### Matching a wanted work function within a set of films with (110) faces

Target: a work function of 4.993 eV, with a tolerance of 0.020 eV. Candidates: 8 films with (110) faces. Each is calculated in turn with PBEsol in VASP. From earlier calculations, the mean nearest-neighbour distance of each candidate is already known:

| candidate | crystal structure | film | mean nearest-neighbour distance (Å) |
|---|---|---|---|
| AgSe(110) | zinc blende | 10.3 Å | 2.508 |
| LiCdPt2Pb2(110) | – | 9 Å, Li at the surface | 2.715 |
| VWSi4(110) | C2/m | 11.7 Å | 2.519 |
| WMo6(110) | C2/m | 8.6 Å | 2.588 |
| Al3Ir5W2(110) | – | 11 Å, W at the surface | 2.578 |
| AgW2(110) | – | 13 Å, Ag at the surface | 2.708 |
| Rh(110) | fcc | 8.0 Å | 2.565 |
| AlPt(110) | CsCl type | 17.3 Å | 2.604 |

For films with (110) faces, earlier results show that the work function is mostly smaller where the mean nearest-neighbour distance is larger. We let this guide the search.

We start with Rh(110). Its work function comes out as 4.593 eV. That's too low, so next is a crystal with a smaller mean nearest-neighbour distance: AgSe(110), at 2.508 Å. It gives 5.810 eV. That result is too high, so a crystal with a larger mean nearest-neighbour distance comes next: VWSi4(110), whose mean nearest-neighbour distance is 2.519 Å. It gives 5.002 eV. The result is close enough to 4.993 eV, so we have found the crystal we were after.